## Screening of crystals that contain sodium by band gap

This section describes a search among 12 crystals that contain sodium for a band gap of 3.179 eV, with a tolerance of 0.200 eV. Calculations are performed with HSEsol in VASP 6.6.1, one candidate at a time. The geometries are those obtained from an earlier relaxation with r2SCAN.

The candidates are listed below together with their mean atomic mass, which is known beforehand.

```
candidate,mean atomic mass (u)
NaLiSe2 (P-6m2),46.97
NaLaZr2O6 (Amm2),44.03
NaLaTi2O6 (P4/mmm),35.36
NaSr2SiCl (P4mm),52.35
NaLaSi2O6 (P4/mmm),31.41
Na3InO2 (Pmmm),35.96
K2NaSbCl6 (Fm-3m),43.56
Na4SrCS (P-6m2),31.95
NaS4I (I4_1/amd),46.35
Na3InF6 (Fm-3m),29.78
NaZnAs (P4/nmm),54.43
NaCNO (R3m),16.25
```

Candidates are selected using a trend found in earlier results for crystals that contain sodium: those with a higher mean atomic mass mostly have a smaller band gap.

The first candidate is NaLaSi2O6, for which a band gap of 4.932 eV is obtained. A higher mean atomic mass is sought in the next candidate because the last result lies above the target. This leads to Na3InO2, with 35.96 u, which gives 0.000 eV. From the last two results, a linear estimate points to a mean atomic mass of roughly 33.03 u. Among those left, Na4SrCS is closest with 31.95 u. It returns 0.000 eV. The search was ended at this stage. According to the guiding rule and the values computed so far, a mean atomic mass between 31.41 u and 31.95 u would be required. None of the untried candidates has a mean atomic mass in that range. The closest value, 4.932 eV, was obtained for NaLaSi2O6.